Our goal here: a maximum zone-centre phonon frequency without LO shift of 298.4 cm⁻¹ for SiGe2Sn (P3m1), within 0.8 cm⁻¹, by choosing the right biaxial strain in the (0001) plane. All runs are done with GFN1-xTB in tblite. Runs can only be done at the following settings: 0, +1, +2 and +3 %.

Starting at 0 %, we obtain 306.4 cm⁻¹. The first run used the setting at one end of the range, and its result was already too high. That leaves only the settings on one side, so the next run uses +1 %, which gives 298.2 cm⁻¹. The result lies within the tolerance, which completes the search.